**Search over the uniaxial strain along z for a target shortest interatomic distance of Zr (hcp)**

The question addressed here was at which uniaxial strain along z the shortest interatomic distance of Zr (hcp) would equal 3.190 Å to within 0.004 Å. It was answered with PBE calculations in the unnamed code. The grid of settings comprised -3, -1, -0.5, 0, +0.5, +1 and +1.5 % only.

Starting at +1 %, we obtained 3.212 Å. The result was too high. It is known that stretching a crystal usually moves its atoms apart. The search therefore moved to 0 %, and this run gave 3.191 Å. The result met the target of 3.190 Å within the tolerance, so no further runs were made.